Which of these 9 films that contain aluminium has a band gap of 1.175 eV, within 0.070 eV? We calculate the band gap one candidate at a time with PBEsol in VASP. Here is the mean nearest-neighbour distance of every candidate, as found in earlier calculations.

| candidate | crystal structure | film | mean nearest-neighbour distance (Å) |
|---|---|---|---|
| AlCo2Pt(100) | I4/mmm | 5.5 Å | 2.51 |
| AlPd(110) | CsCl type | 8.6 Å | 2.57 |
| AlIn5As6(010) | Cm | 6.4 Å | 2.57 |
| Al3InN4(010) | Cm | 8.0 Å | 1.88 |
| AlAs(110) | zinc blende | 16.1 Å | 2.45 |
| InAlN2(010) | Pmc2_1 | 5.8 Å | 1.92 |
| Sc3AlN4(010) | C2/m | 6.2 Å | 1.98 |
| ScAl3In2N6(10-10) | P31m | 9.8 Å | 1.91 |
| Al2InAs3(100) | I-4m2 | 4.1 Å | 2.44 |

Earlier results for films that contain aluminium show that those with a larger mean nearest-neighbour distance mostly have a smaller band gap. We use this to guide the choice.

Our first calculation, for ScAl3In2N6(10-10), gives 1.646 eV. Too high. Going to a larger mean nearest-neighbour distance, we tried Sc3AlN4(010) (1.98 Å) and got 0.958 eV. Going by a linear estimate from the last two results, the target lies at a mean nearest-neighbour distance of about 1.96 Å. The best match left is InAlN2(010) at 1.92 Å, giving 1.215 eV. So this is the crystal we were looking for, and the search ends after three runs.